Here we search among crystals. There are 9 crystals that contain titanium to choose from. We want a formation energy of -1.20 eV/atom (within 0.10 eV/atom). Each calculation uses GPAW 26.7.0 with LDA and covers one candidate. The table below lists the volume per atom for each candidate. These values come from earlier calculations.

| candidate | structure | volume per atom (Å³) |
|---|---|---|
| Ba2ZrTiO6 | Fm-3m | 13.182 |
| Ba2HfTiO6 | Fm-3m | 13.127 |
| Ti3Ga3In2 | P-6m2 | 17.047 |
| TiSiO4 | Cmmm | 8.947 |
| TiAgPt2 | P-6m2 | 15.043 |
| TiSi | Pnma | 14.187 |
| Ti2AlRu | P4/mmm | 14.505 |
| CaTiO3 | I4/mcm | 10.774 |
| BaSrTiSnO6 | Pmmm | 12.565 |

For crystals that contain titanium, past results show a trend. When the volume per atom is larger, the formation energy is mostly higher as well. We let this guide the search.

Candidate one is Ba2ZrTiO6, with a result of -3.59 eV/atom. To bring the value up, the next candidate has a larger volume per atom: TiAgPt2 (15.043 Å³). The result is -0.43 eV/atom. Fit a straight line to the last two points. The target falls at a volume per atom of roughly 14.590 Å³. We pick Ti2AlRu (14.505 Å³), the nearest one left. We get -0.50 eV/atom. Above the target, so the next candidate should have a smaller volume per atom. TiSi, at 14.187 Å³, gives -0.85 eV/atom. So far, nothing fits. Our rule, applied to the results, narrows the volume per atom to the range from 13.182 Å³ to 14.187 Å³. We have no untried crystal in that range. The best we found was TiSi, at -0.85 eV/atom.